At which share of Nb replaced by Zr does the lattice parameter c of TaNbN (P31m) come to 5.028 Å, within 0.006 Å? Calculations with PBEsol in Quantum ESPRESSO 7.5 are used to answer this. Runs can be performed at 0, 33.3, 66.7 and 100 %, and at no other setting.

Run 1 is made at 66.7 % and gives 5.010 Å. The value is too low. One run does not indicate the direction, so a second run follows at 100 %, giving 5.041 Å. Neither 66.7 % nor 100 % gives a result within the tolerance of the target value, although the target of 5.028 Å lies between their results and no setting lies between them. The best available result is 5.041 Å, at 100 %. By linear interpolation, the target would be reached near 86 %.